### Finding the biaxial strain in the (001) plane that gives HfTiAl4O10 (Amm2) a set in-plane stress

At which biaxial strain in the (001) plane does the in-plane stress of HfTiAl4O10 (Amm2) come to 4.118 GPa, within 0.900 GPa? We find out with MACE-MPA-0+D3(BJ) in MACE. The runs exist for -2.4, -1.2, +1.2 and +2.4 %, and for no other settings.

We begin with +2.4 %. This gives 7.994 GPa.

Our current result is too high. Because more stretching needs more tensile stress, we choose +1.2 % next. That run gives 4.181 GPa. We are within the tolerance now, and the search stops after two runs.